The objective is a lattice parameter c of 7.3426 Å for Al2SbAs (R3m), to within 0.0060 Å, by adjusting the share of As replaced by P. Each run is a PET-OMat-S calculation in UPET 0.3.1. Only the following settings can be evaluated: 0, 33.3, 66.7 and 100 %.

An initial run is made at 66.7 % and gives 7.2500 Å. The result lies below the target. To establish the direction, a second run is carried out at 33.3 %, which yields 7.2935 Å. The last step went in the right direction but not far enough. The next run, at 0 %, gives 7.3389 Å. The result agrees with the target of 7.3426 Å within the tolerance, so no further runs are needed.

The following table records all runs described above, in chronological order.

```
share replaced (%)   c (Å)
66.7                7.2500
33.3                7.2935
0                   7.3389
```